Among 12 crystals of space group Pm that contain sulfur, I look for one whose minimum direct gap is 1.17 eV within 0.04 eV. Each candidate gets its own LDA calculation in VASP 6.6.1. The volume per atom of each candidate is known from earlier calculations and is listed below.

```
candidate   volume per atom (Å³)
Mg3Zn5S8                  19.841
Cd8Se7S                   26.908
In4SeS3                   22.862
Sn4TeSeS2                 25.721
Sn2SeS3                   22.570
In4Se3S                   27.194
Zn5CdHg2S8                20.706
Ga4Se3S                   22.690
Mg3Cd4HgS8                23.330
Cd8Se3S5                  25.233
MgZn3Se3S                 21.763
Zn5Hg3S8                  20.779
```

In earlier results for crystals of space group Pm that contain sulfur, the minimum direct gap mostly went down when the volume per atom went up. This guides the search. My first run is for Sn4TeSeS2, and the result is 0.63 eV. Since this falls short, the next candidate should have a smaller volume per atom. I choose In4SeS3, at 22.862 Å³, and get 1.26 eV. A straight line through the last two results puts the target at a volume per atom of about 23.270 Å³. Of the candidates left, Mg3Cd4HgS8 comes nearest, with 23.330 Å³, and it gives 1.24 eV. That is too high, so I take a crystal with a larger volume per atom next: Cd8Se3S5, whose volume per atom is 25.233 Å³. It gives 0.69 eV. I did not find a suitable crystal. Based on the results and the guiding rule, the target of 1.17 eV calls for a volume per atom between 23.330 Å³ and 25.233 Å³, and the candidates not yet computed all lie outside that range. Over four runs, the closest result was for Mg3Cd4HgS8, with 1.24 eV.